### Search among crystals that contain hafnium for a target density

Among 8 crystals that contain hafnium, a crystal is sought whose density is 4.67 g/cm³, within 0.20 g/cm³. Each candidate is calculated in turn with PBE, using VASP 6.6.1. Each candidate's mean atomic mass is known beforehand and given in the table.

| candidate | mean atomic mass (u) |
|---|---|
| HfGa2Te3 (I4/mmm) | 117 |
| HfTi2Ge3 (P4/mmm) | 82 |
| HfHgF (P-6m2) | 133 |
| ZrHfSe3 (R-3m) | 101 |
| Sc4Hf (Pm-3m) | 72 |
| HfMoTe5 (F-43m) | 130 |
| Hf5Te (P6/mmm) | 170 |
| Hf2Ti (cubic Laves) | 135 |

Previous calculations on crystals that contain hafnium show a tendency for the density to be higher when the mean atomic mass is higher, and this informs the selection.

Starting with HfGa2Te3, the result is 5.47 g/cm³.

This is too high, so a crystal with a lower mean atomic mass is taken next: ZrHfSe3, whose mean atomic mass is 101 u. It gives 6.45 g/cm³.

Against the rule of thumb, ZrHfSe3 lies further from the target. Other factors besides the mean atomic mass evidently play a part, and the search goes on. As the value is above the target, HfTi2Ge3 is tried next, having a lower mean atomic mass (82 u). It yields 5.70 g/cm³.

The value lies above the target. The next candidate has a lower mean atomic mass: Sc4Hf, at 72 u, which gives 4.73 g/cm³.

The crystal therefore meets the requirement, and the search stops after four runs.